### Biaxial strain in the (100) plane required for a given band gap of Bi2SeO2 (I4/mmm)

The aim is to find the biaxial strain in the (100) plane at which Bi2SeO2 (I4/mmm) has a band gap of 0.35 eV, within 0.01 eV. The band gap is calculated with PBEsol in the unnamed plane-wave code. For this search, runs are limited to 0, +1, +2 and +3 %.

At 0 %, the first calculation yields 0.44 eV.

The first run used the outermost setting and gave a value that is too high. Only settings on one side remain, so the next run uses +1 %. It gives 0.35 eV.

With this result inside the tolerance of the target, the search is complete.